The question is which of 11 films with (110) faces has an electron affinity of 4.475 eV, to within 0.100 eV. Candidates are calculated one after the other with PBEsol in the unnamed plane-wave code. The table below lists the band gap for each candidate. These values come from earlier calculations.

| candidate | crystal structure | film | band gap (eV) |
|---|---|---|---|
| InAs(110) | zinc blende | 19.4 Å | 0.33 |
| Mg2C(110) | antifluorite | 15.3 Å | 0.64 |
| AlP(110) | zinc blende | 5.8 Å | 0.33 |
| HgTe(110) | zinc blende | 14.0 Å | 0.28 |
| Ti3Pb2O8(110) | C2/m | 10.6 Å | 2.32 |
| TaCrO4(110) | I4_1md | 4.6 Å | 0.78 |
| BaSe(110) | rock salt | 6.9 Å | 1.06 |
| SnPbSe2(110) | – | 9 Å, Sn at the surface | 0.86 |
| Ba2Sn3O8(110) | C2/m | 11.4 Å | 2.01 |
| HgZnTe2(110) | I-42d | 8.9 Å | 1.14 |
| HfNF(110) | half-Heusler | 9.1 Å | 3.13 |

Earlier work on films with (110) faces links the band gap to the electron affinity inversely. Where the band gap is larger, the electron affinity mostly falls. This guides the selection.

For the first candidate, Mg2C(110), the electron affinity is 3.383 eV.

Since the result is too low, a candidate with a smaller band gap is chosen. HgTe(110) has a band gap of 0.28 eV and gives 4.544 eV.

This crystal is therefore the one sought, and the search ends.